## Target density of YTaO4 (P-4m2): determination of the pressure

Calculations with PBEsol in Quantum ESPRESSO determine the pressure at which the density of YTaO4 (P-4m2) comes to 8.737 g/cm³, within 0.020 g/cm³. The accessible settings are limited to 0, 3, 6 and 12 GPa.

The search begins at 3 GPa, giving 8.389 g/cm³. With the value too low and given that pressure raises the density, the next run uses 6 GPa. It gives 8.511 g/cm³.

A linear estimate from the last two runs puts the target near 11.6 GPa. The closest setting available is 12 GPa, which gives 8.736 g/cm³. The target 8.737 g/cm³ is met within the tolerance, which ends the search after three runs.